# ScN (rock salt): choice of share of Sc replaced by In for a target volume per atom

This entry looks for the share of Sc replaced by In at which ScN (rock salt) has a volume per atom of 12.2 Å³, within 0.1 Å³. The runs use PBEsol in Quantum ESPRESSO. The settings that can be computed are 0, 25, 50, 75 and 100 %.

The first run, at 0 %, gives 11.1 Å³. An extreme setting was tried first. The value it gave was too low. Only one direction is left open. With 50 %, the value is 11.9 Å³. A straight line through the last two runs reaches the target at about 69 %. The nearest available setting is 75 %. It gives 12.2 Å³. The result of 12.2 Å³ at 75 % meets the target of 12.2 Å³. In total the search needed three runs.